Finding a crystal with a chosen maximum zone-centre phonon frequency without LO shift among crystals of space group P4/nmm

The search looks among 12 crystals of space group P4/nmm for one with a maximum zone-centre phonon frequency without LO shift of 407.3 cm⁻¹, to within 10.0 cm⁻¹. Candidates are calculated one after the other with PBEsol in VASP 6.6.1.

Earlier calculations provide the mean nearest-neighbour distance for all candidates, shown in the table.

| candidate | mean nearest-neighbour distance (Å) |
|---|---|
| SrZnSbF | 2.6081 |
| RbLiO | 2.2858 |
| ZrSO | 2.3572 |
| HfTaN | 2.1877 |
| BaBrF | 2.8985 |
| Cu2Ag | 2.4801 |
| HfNbN | 2.1675 |
| TiAl | 2.8064 |
| CaIF | 2.6493 |
| SrZnNF | 2.2732 |
| SrCaF4 | 2.4123 |
| NaSiSn | 2.8502 |

In earlier results for crystals of space group P4/nmm, mean nearest-neighbour distance and maximum zone-centre phonon frequency without LO shift have mostly moved in opposite directions, a larger mean nearest-neighbour distance going with a lower maximum zone-centre phonon frequency without LO shift. This helps decide which candidate to try.

For the first candidate, Cu2Ag, the result is 236.3 cm⁻¹.

To bring the value up, a crystal with a smaller mean nearest-neighbour distance is chosen: HfNbN, at 2.1675 Å. It gives 552.2 cm⁻¹.

A straight line through the last two results puts the target at a mean nearest-neighbour distance of about 2.3109 Å. Among the crystals left, RbLiO comes nearest, at 2.2858 Å, and gives 563.2 cm⁻¹.

With RbLiO, the value moved the wrong way despite the rule of thumb, showing that the mean nearest-neighbour distance alone does not decide the outcome. The search continues from here. To bring the value down, a crystal with a larger mean nearest-neighbour distance is chosen: SrCaF4, at 2.4123 Å. It gives 404.9 cm⁻¹.

With this result the target is met, and the search among the crystals is complete.